At which pressure does the density of AlCu2Ag (R-3m) reach 8.6 g/cm³, within 0.1 g/cm³? This is answered by calculations with PBE in Quantum ESPRESSO. Within this protocol, a run can be made at each of 0, 4, 8 and 16 GPa, and at no setting outside this list.

We begin at 0 GPa, which yields 7.7 g/cm³. The value so far is too low. Since pressure raises the density, the next run moves to 4 GPa, which gives 8.0 g/cm³. The last step was not yet far enough. The next setting, 8 GPa, lies beyond it and gives 8.2 g/cm³. The last two runs, joined by a straight line, point to roughly 16.0 GPa. The closest setting that can be used is 16 GPa, and it yields 8.6 g/cm³. The target is reached at 16 GPa, where the calculation gives 8.6 g/cm³. In all, four runs were made.